Target mean nearest-neighbour distance for Zn3SeS2 (P3m1): search over the biaxial strain in the (11-20) plane

At which biaxial strain in the (11-20) plane does the mean nearest-neighbour distance of Zn3SeS2 (P3m1) reach 2.3633 Å, within 0.0020 Å? We answer this with PBE+D3(BJ) calculations in CP2K. The choice of setting is limited to -2.4, -1.2, 0 and +1.2 %.

The first run, at -1.2 %, gives 2.3366 Å.

The last result is too low, and stretching a crystal usually moves its atoms apart. The next setting is +1.2 %. It yields 2.3622 Å.

The target is met within the tolerance, and the search is complete.